## Screening crystals of space group R-3m for a chosen value of volume per atom

Among 16 crystals of space group R-3m, I searched for one with a volume per atom of 23.17 Å³, to within 0.40 Å³, calculating candidates one by one with r2SCAN+D3(BJ) in VASP.

The mean atomic mass is already known for every candidate and is listed below.

| candidate | mean atomic mass (u) |
|---|---|
| Bi2Se3 | 131 |
| Bi2S3 | 103 |
| CdSnAs2 | 95 |
| KNaF2 | 25 |
| PtSeS | 102 |
| BeTe | 68 |
| LiAgCl2 | 46 |
| GaS | 51 |
| ZnBr2 | 75 |
| Bi2Sb2S3 | 108 |
| Ti2PTe2 | 76 |
| Al2GeTe4 | 91 |
| LaAgO2 | 70 |
| Al2TeSe2 | 68 |
| TiS2 | 37 |
| RbNaF2 | 37 |

For crystals of space group R-3m, earlier results suggest that the volume per atom is mostly larger when the mean atomic mass is higher. I pick the next candidate with this in mind. I start with Bi2Sb2S3, which gives 27.62 Å³. Too high, so I move to a lower mean atomic mass and pick ZnBr2 (75 u). The result is 24.94 Å³. Going by a straight line through the last two results, the target lies near a mean atomic mass of 53 u. The closest remaining candidate is GaS, at 51 u, which gives 21.51 Å³. The value falls short, so the next candidate is BeTe, with the higher mean atomic mass of 68 u. I get 23.42 Å³. This crystal meets the target within the tolerance, and I stopped after four runs.